Here the question is which of 14 crystals that contain tungsten gives a formation energy of −1.01 eV/atom. A deviation of 0.10 eV/atom is allowed. The formation energy is calculated candidate by candidate, using PBEsol in VASP.

The table below shows the known mean atomic mass of each candidate.

```
candidate           mean atomic mass (u)
TaWMoP3 (Cm)                          92
CuWPb2O6 (I4/m)                       76
GaWN2 (P6_3/mmc)                      70
TiWO4 (I-4m2)                         49
W2MoSe9 (Cmmm)                        98
WSnO4 (Pnna)                          61
HfWSi (Ima2)                         130
SrW6O18 (P6/mmm)                      59
ReW2TeO12 (Pmmm)                      55
TiTa2W2C5 (I4/mmm)                    84
Cu7W (Fm-3m)                          79
W2Se3O3 (Cmm2)                        82
TaWO4 (I4_1md)                        71
WMoO6 (P4/n)                          47
```

The choice is guided by earlier results. In crystals that contain tungsten, the mean atomic mass and the formation energy mostly rise together. A higher mean atomic mass points to a higher formation energy.

TaWMoP3 is calculated first. The result is −0.74 eV/atom. Too high. The next candidate needs a lower mean atomic mass. That is W2Se3O3, at 82 u. Its result is −0.95 eV/atom. The search ends here. This crystal is the one sought.